Here the goal is a bulk modulus of 51.2 GPa, to within 1.0 GPa, among 14 crystals of 5 elements. I did the calculations one by one with LDA in CP2K.

I collected the volume per atom of the candidates from earlier calculations in this table:

```
candidate	volume per atom (Å³)
Mg2Cd2Te2SeS (Pmm2)	28.912
AlGa2InBi2As2 (Pm)	27.542
AlIn3SbAsP2 (Cm)	26.210
SnPb3TeSe2S (Pmmm)	27.211
AlGaCuAgTe4 (I-4)	27.906
Cs2CdSeSO6 (R3m)	17.257
Sn3PbTeSe2S (Pmmm)	26.420
Al2GaInSb2As2 (Pm)	26.400
InBi2SbTe4S2 (Pm)	28.977
GaCd2AgSe2S2 (Fmm2)	23.928
AlGaIn2As2P2 (Fmm2)	23.485
CuAgHgSnSe4 (I-4)	25.036
ZnAlGaSiAs4 (I-4)	21.562
AlGaIn2Bi2As2 (Pmm2)	28.958
```

For crystals of 5 elements, earlier results show that those with a larger volume per atom mostly have a lower bulk modulus, so I used that to guide the choice.

The first candidate is ZnAlGaSiAs4, and its bulk modulus comes out as 76.5 GPa. This is too high, so a crystal with a larger volume per atom is next: InBi2SbTe4S2, with 28.977 Å³. It gives 37.1 GPa. Fitting a straight line to the last two results, the target should be at a volume per atom of roughly 26.323 Å³. The closest remaining candidate is Al2GaInSb2As2 (26.400 Å³), which gives 60.3 GPa. Linearly, the last two results point to a volume per atom of about 27.411 Å³. The nearest remaining crystal is AlGa2InBi2As2 with 27.542 Å³. It comes out at 54.6 GPa. The straight line through the last two points hits the target around a volume per atom of 28.223 Å³. AlGaCuAgTe4 is closest among the rest, with 27.906 Å³, and gives 56.8 GPa. That result for AlGaCuAgTe4 goes against the trend, so the volume per atom alone doesn't decide it. I continued from this point. Since the value is too high, the next choice is AlGaIn2Bi2As2, whose volume per atom is larger at 28.958 Å³. The result is 52.2 GPa. That matches 51.2 GPa, so this is the crystal I was after, found in six runs.